Problem: at which pressure does the band gap of Ge2SiN4 (P2_1/m) reach 5.02 eV, within 0.03 eV? We answer this with HSE06@PBE calculations in GPAW. These values were computed on structures relaxed beforehand with PBEsol. Calculations are available only at the following settings: 0, 4, 8 and 12 GPa.

We begin at 0 GPa and obtain 4.45 eV. Our first choice was an extreme setting, and it produced a value that is too low. Only one side of the range is left to search. Running 4 GPa gives 4.67 eV. Fitting a straight line to the last two results puts the target at roughly 10.4 GPa. Running at 12 GPa, the nearest setting, gives 5.04 eV. We have reached the target of 5.02 eV within the tolerance, so we stop.